To find the biaxial strain in the (0001) plane that gives In3Te2S (P-3m1) a mean nearest-neighbour distance of 3.002 Å within 0.001 Å, I ran MACE-MPA-0 calculations in MACE 0.3.16. We can only run the calculations at -1.5, -0.75, 0, +0.75 and +1.5 %.

Starting at 0 % gives 2.995 Å. The value so far is too low. Since stretching a crystal usually moves its atoms apart, the next run was +1.5 %, which gave 3.010 Å. The last two runs give a linear estimate of about +0.70 %. The next run is at +0.75 %, the nearest setting, and gives 3.002 Å. This meets the target of 3.002 Å within the tolerance, and the search stops after three runs.